The aim is the biaxial strain in the (001) plane at which Cd7Te4Se2S (Cm) has a strain normal to the plane of −1.019 % (tolerance 0.200 %). Runs were done with PBE in VASP 6.6.1. Only -1.6, -0.8, +0.8 and +1.6 % can be run, and nothing in between.

First run, at −0.8 %: 1.043 %. The value so far is too high. Since a crystal that is stretched in a plane usually gets thinner across it, the next setting to try is +1.6 %, which gives −2.128 %. The last two runs, joined by a straight line, reach the target at roughly +0.76 %. At +0.8 %, the nearest possible setting, the result is −1.056 %. That is within the tolerance of the target, so the search stops here after three runs.